Which pressure gives YNiSb (half-Heusler) the wanted volume per atom

The question is at which pressure the volume per atom of YNiSb (half-Heusler) reaches 20.16 Å³, within 0.03 Å³. I answered it with PBEsol calculations in VASP 6.6.1. We can only run the calculations at 0, 1, 2 and 3 GPa.

At 0 GPa, the first run gives 20.55 Å³. The value so far is too high. Since pressure lowers the volume per atom, the next run was 1 GPa, which gave 20.35 Å³. A linear estimate through the last two runs gives about 2.0 GPa. 2 GPa is the nearest setting there, with 20.17 Å³. This lies within the tolerance of the target, which ends the search.